Problem: at which pressure does the density of ZrTaSiGe (Pmmm) reach 9.300 g/cm³, to within 0.040 g/cm³? We answer this with PBE calculations in VASP. Keep in mind that calculations are available only at 0, 4, 8 and 12 GPa, so the answer has to be one of these settings.

We start at 4 GPa and obtain 9.047 g/cm³. So far the result is too low. Recall that pressure raises the density. Following that, we try 12 GPa next and obtain 9.498 g/cm³. From the last two runs, a linear estimate gives roughly 8.5 GPa. The closest available choice is 8 GPa, where we find 9.280 g/cm³. This meets the target of 9.300 g/cm³ within the tolerance, so no further runs are needed.